Looking among 14 crystals that contain magnesium for a band gap of 3.058 eV within 0.100 eV. Band gap is calculated for one candidate at a time, with r2SCAN in VASP.

Earlier calculations give the formation energy of each candidate:

\begin{tabular}{lrr}
\hline
candidate & structure & formation energy (eV/atom) \\
\hline
Mg3ZnBe2Cd2S8 & P2 & -1.2018 \\
Mg2TaPt3 & P4/mmm & -0.8321 \\
MgSnO2 & P4/nmm & -1.9778 \\
MgGa2C2 & P-6m2 & 0.7033 \\
BaMgAsF & P4/nmm & -2.3368 \\
MgZn3Cd4Te5Se3 & Pm & -0.6994 \\
Mg3ZnO4 & P-6m2 & -2.6337 \\
MgAlPt2 & P2\_1 & -0.9470 \\
Mg4Bi2O & I4/mmm & -0.9840 \\
Mg3ZnSe2S2 & Pm & -1.3832 \\
CaMg5W2O12 & P-1 & -2.7747 \\
Y2Mg3P4 & P-43m & -0.9310 \\
MgIn4CdSe8 & F-43m & -0.8105 \\
Mg2Cu3Si & P6\_3/mmc & -0.2477 \\
\hline
\end{tabular}

The choice is guided by earlier results for crystals that contain magnesium: where the formation energy is higher, the band gap is mostly smaller.

1. MgGa2C2 first: 0.000 eV.
2. The value lies below the target, and a candidate with a lower formation energy is taken: Mg3ZnSe2S2 (-1.3832 eV/atom), which gives 2.923 eV.
3. The result is too low, so MgSnO2 follows, its formation energy lower at -1.9778 eV/atom. Result 1.829 eV.
4. The result for MgSnO2 goes the wrong way. Formation energy does not decide everything. Search goes on. To raise the result, a candidate with a lower formation energy is selected: CaMg5W2O12 (-2.7747 eV/atom), giving 3.075 eV.

This is the crystal sought, found after four runs.